Finding a chosen formation energy among crystals of space group Imm2 that contain copper

Which of these 11 crystals of space group Imm2 that contain copper has a formation energy of 0.0836 eV/atom, within 0.0100 eV/atom? The formation energy is calculated with PBE in Quantum ESPRESSO 7.5, one candidate at a time. To guide the choice, the mean atomic mass is known for all candidates:

```
candidate    mean atomic mass (u)
Al2CoCu2                       48
CuAuSn2                       124
Ni3Cu3P4Cl4                    45
Co3NiCu                        60
CoCu3Ag                        71
CoNi2Cu4                       62
Cu2Te                          85
CoNiCu                         60
Al2CuAg                        56
VNiCu                          58
MgCu2O3                        33
```

Among crystals of space group Imm2 that contain copper, a higher mean atomic mass has mostly gone with a higher formation energy in earlier results. That is a useful guide for picking the next candidate.

The search starts with Al2CoCu2, which gives −0.1346 eV/atom. To bring the value up, a crystal with a higher mean atomic mass is needed. CoNi2Cu4, with a mean atomic mass of 62 u, gives 0.0809 eV/atom. That is close enough to 0.0836 eV/atom, which makes this the crystal the search was after.